### Finding the strain along [111] under uniaxial stress that gives CsMgF3 (cubic perovskite) a chosen volume per atom

This section asks what strain along [111] under uniaxial stress brings the volume per atom of CsMgF3 (cubic perovskite) to 15.10 Å³. A tolerance of 0.03 Å³ applies, and the calculations use MACE-MPA-0 in MACE. Runs can be carried out at -3, -1.5, 0, +1.5 and +3 %, and at no other setting.

The first setting tried is 0 %. It gives 15.27 Å³.

So far the value is too high. The relevant fact is that stretching a crystal usually gives it more volume. Accordingly, -1.5 % is tried next. Its result is 15.12 Å³.

The result lies within the tolerance. The setting -1.5 % gives 15.12 Å³, which meets the target of 15.10 Å³. In all, two runs were needed.